Which pressure puts the lattice parameter a of CdSe (wurtzite) at 4.241 Å, within 0.002 Å? Calculations with Stillinger-Weber in LAMMPS settle it. Runs are only available at 0, 0.5, 1 and 1.5 GPa.

I started at 0 GPa and got 4.278 Å.

So far the result is too high. Because pressure usually shortens the lattice parameters, the setting moves to 0.5 GPa, which gives 4.265 Å.

The last two runs, joined by a straight line, put the target near 1.42 GPa. The closest available, 1.5 GPa, gives 4.240 Å.

Close enough to 4.241 Å, so that ends the search after three runs.